# Finding the strain along [001] under uniaxial stress at which Ti2AuPd (Pmm2) reaches a chosen volume per atom

This part asks at which strain along [001] under uniaxial stress the volume per atom of Ti2AuPd (Pmm2) comes to 16.37 Å³, with a tolerance of 0.01 Å³. To answer this, calculations were run with PBE in SIESTA. It should be kept in mind that runs are possible only at -0.75, 0, +0.75 and +1.5 %.

The search starts at 0 %, where the result is 16.32 Å³. At this stage the value is too low. Since stretching a crystal usually gives it more volume, the search moved to +1.5 %, and the calculation there gave 16.42 Å³.

The last two results suggest, using a straight line, that the target lies at about +0.75 %. The run at +0.75 %, the nearest available setting, gives 16.37 Å³. This is within the tolerance of the target, so the search ends here.